### Finding the share of Se replaced by S at which SnSe (rock salt) has the desired maximum zone-centre vibration frequency

The aim is to find the share of Se replaced by S at which the maximum zone-centre vibration frequency of SnSe (rock salt) comes to 96 cm⁻¹, within 1 cm⁻¹. Calculations with PBEsol in GPAW 26.7.0 are used for this. Calculations are possible at 0, 25, 50, 75 and 100 % and at no other settings.

The initial run at 75 % gives a value of 108 cm⁻¹. Since the result lies above the target and the direction is not yet known, a second run is made at 100 %, giving 110 cm⁻¹. Going the other way, to 50 %, gives 104 cm⁻¹. The last step went the right way but not far enough, so the next run is at 0 %. It gives 91 cm⁻¹. The last two runs, joined by a straight line, point to about 19 %. At 25 %, the nearest setting available, the result is 96 cm⁻¹. This is within the tolerance, and the search ends here.

The runs described above are tabulated here in chronological order.

```
share replaced (%)  max. vibration at Γ (cm⁻¹)
75                                         108
100                                        110
50                                         104
0                                           91
25                                          96
```